# Tuning the band gap of SnS2 (Fd-3m) by pressure

This search looks for the pressure at which SnS2 (Fd-3m) has a band gap of 2.042 eV, within 0.006 eV. Each run uses HSE06 in VASP 6.6.1. Runs are available only at 0, 1, 2 and 3 GPa.

Run one is at 0 GPa and gives 2.171 eV.

The starting setting was the most extreme one available. Its value exceeded the target. Settings on the far side do not exist, so the search moved the other way. With 2 GPa, the value is 2.086 eV.

A linear estimate from the last two runs puts the target near 3.0 GPa. The closest setting is 3 GPa, which gives 2.042 eV.

This is within the tolerance of the target, so the search stops.